### Which of the crystals of space group R3 has the band gap I want?

Using PBEsol in GPAW, I searched 14 crystals of space group R3 for a band gap of 0.55 eV, within 0.10 eV, one calculation at a time. For each candidate, the formation energy is known from earlier calculations. Here are the values.

\begin{tabular}{lr}
\hline
candidate & formation energy (eV/atom) \\
\hline
HfAl2SnO6 & -2.660 \\
Mg2TiGeO6 & -2.601 \\
MnNiBi2O6 & -1.275 \\
MgZn3Si2Sn2O12 & -2.021 \\
Zn2Cd2Ge3SnO12 & -1.561 \\
Sc2SnPbO6 & -2.494 \\
Sc2AlGaSe6 & -1.104 \\
Lu3YO6 & -3.511 \\
Al3BiO6 & -2.484 \\
HfZn2PbO6 & -1.868 \\
NaAgBi2O6 & -0.919 \\
Mg2Zn3CdO6 & -1.775 \\
Pt4Pb7Sb & -0.157 \\
MgTiSb2S6 & -0.803 \\
\hline
\end{tabular}

For crystals of space group R3, earlier results show a clear tendency: a higher formation energy mostly comes with a smaller band gap. I let this guide the choice.

The first candidate is Sc2AlGaSe6, and its band gap comes out as 0.44 eV. That is too low, so next comes a crystal with a lower formation energy: Zn2Cd2Ge3SnO12, with -1.561 eV/atom. It gives 1.63 eV. A linear estimate points to a formation energy of roughly -1.146 eV/atom. Among the remaining crystals, MnNiBi2O6 is closest at -1.275 eV/atom, and its result is 0.57 eV. That meets the target of 0.55 eV, so this crystal is the one.